Calculations with r2SCAN in the unnamed code are used to find the biaxial strain in the (001) plane at which Al2O3 (C2/m) has a volume per atom of 9.159 Å³, within 0.030 Å³. Only the settings -4.5, -3, -1.5 and 0 % are supported for runs.

A first calculation at -3 % gives 8.967 Å³.

The result is too low, and because stretching a crystal usually gives it more volume, the search moves to 0 %. This run gives 9.363 Å³.

Drawing a straight line through the last two results puts the target near -1.5 %. The next run uses -1.5 % and gives 9.155 Å³.

That lies within the tolerance, which ends the search.